Which of 11 crystals that contain titanium has a formation energy of -1.54 eV/atom, within 0.10 eV/atom? The formation energy is calculated for one candidate at a time, with PBE in GPAW. Each candidate's mean atomic mass is known in advance. It is given below.

| candidate | mean atomic mass (u) |
|---|---|
| LiTi4CuS8 (F-43m) | 37.0 |
| HfTiCd2O6 (R3) | 54.7 |
| Zr2TiNbSi4 (Pm) | 54.4 |
| Ti2PBr (P-6m2) | 51.7 |
| TiNi (CsCl type) | 53.3 |
| MgTiCu2O4 (P-6m2) | 32.9 |
| TiNi2Ge (Pmmn) | 59.5 |
| TiO2 (P4_2/mnm) | 26.6 |
| MgHfTiPbO6 (R3m) | 55.4 |
| TiFe2Mo (P4/mmm) | 63.9 |
| TiW4 (R-3m) | 156.6 |

For crystals that contain titanium, those with a higher mean atomic mass mostly have a higher formation energy. This guides the choice.

The calculation for TiNi2Ge comes first. It gives a formation energy of -0.51 eV/atom.

The value is too high. A lower mean atomic mass should help, so we try TiO2 (26.6 u). It gives -3.00 eV/atom.

Linear estimate for the mean atomic mass: about 45.9 u. Nearest remaining candidate: Ti2PBr, with 51.7 u. Result: -0.86 eV/atom.

Draw a straight line through the last two results. It meets the target at a mean atomic mass of about 43.7 u. So we try LiTi4CuS8, whose mean atomic mass is 37.0 u. It gives -1.27 eV/atom.

From the last two results, a straight line points to a mean atomic mass near 27.3 u. MgTiCu2O4 is nearest among the rest, at 32.9 u. It gives -1.60 eV/atom.

So this is the crystal we wanted. It meets -1.54 eV/atom.